A density of 14.69 g/cm³, to within 0.50 g/cm³, is wanted from among 12 crystals of three elements. The density is worked out in Quantum ESPRESSO 7.5 with PBEsol, one crystal at a time. Known in advance for every candidate is its mean atomic mass, given here.

```
candidate,structure,mean atomic mass (u)
TaNb2N3,C2/m,68.1
Ta3V2C5,Immm,70.5
SrPbF4,P4/mmm,61.8
ZnNiPt2,P4/mmm,128.6
TiSnS4,I-4,49.1
La2TeS2,I4/mmm,93.9
LiHS,Ama2,13.3
Ti2GaMo,P4/mmm,65.4
Ta4CN3,P-3m1,97.2
SiGe3O8,C2,31.2
Hf4P4C,I4/mmm,94.4
In4CN3,Pm-3m,64.2
```

Earlier results suggest a rule for crystals of three elements. Those with a higher mean atomic mass mostly show a higher density, and the next candidate is picked accordingly.

1. LiHS is calculated first and gives 1.46 g/cm³.
2. That is too low, so next comes a crystal with a higher mean atomic mass: Ta4CN3, at 97.2 u. It gives 15.00 g/cm³.

This is the crystal in question, and the search ends.